## Finding the pressure that gives Ga4As3P (P3m1) a chosen lattice parameter c

At what pressure does the lattice parameter c of Ga4As3P (P3m1) come to 12.929 Å, give or take 0.020 Å? This search answers the question with PBE calculations run in CP2K 2026.2. Runs are available at 0, 1.5, 3, 4.5 and 6 GPa and at no other settings.

The first run, at 0 GPa, gives 13.257 Å. The value obtained so far is too high. Since pressure usually shortens the lattice parameters, the next run uses 1.5 GPa, which gives 13.162 Å.

Fitting a straight line through the last two runs, we expect the target near 5.2 GPa. The closest setting available is 4.5 GPa, and there the result is 12.994 Å. At 6 GPa, the available setting closest to the linear estimate of 5.7 GPa from the last two runs, the result is 12.923 Å. This is within the tolerance, so the search is complete.

Each of the runs above appears in the table below, in the order it was made.

| pressure (GPa) | c (Å) |
|---|---|
| 0 | 13.257 |
| 1.5 | 13.162 |
| 4.5 | 12.994 |
| 6 | 12.923 |